Which of the crystals that contain oxygen reaches the wanted band gap?

We search 11 crystals that contain oxygen for one with a band gap of 2.1 eV, within 0.2 eV, and calculate the band gap with BLYP in VASP 6.6.1 for one candidate at a time. The table shows the formation energy of every candidate, taken from earlier calculations.

| candidate | formation energy (eV/atom) |
|---|---|
| AlGaO3 (Cc) | −2.532 |
| SiO2 (P6_222) | −2.882 |
| SiO2 (fluorite) | −1.459 |
| Sr2Ti2Sb2OF2 (I4/mmm) | −2.324 |
| ScAlO3 (Cc) | −3.454 |
| SiO2 (rutile) | −2.570 |
| Sr2Ti2P2OF2 (I4/mmm) | −2.505 |
| AlInO3 (Cc) | −2.383 |
| SiO2 (C222_1) | −2.898 |
| SiO2 (P3_221) | −2.883 |
| YAlO3 (Cc) | −3.481 |

Among crystals that contain oxygen, a higher formation energy mostly goes with a smaller band gap, according to earlier results. The search uses this to pick candidates.

We start with SiO2 (fluorite), which gives 1.5 eV. Too low. We therefore turn to AlInO3, whose formation energy is lower at −2.383 eV/atom, and obtain 2.1 eV. This crystal meets the criterion, and the search closes.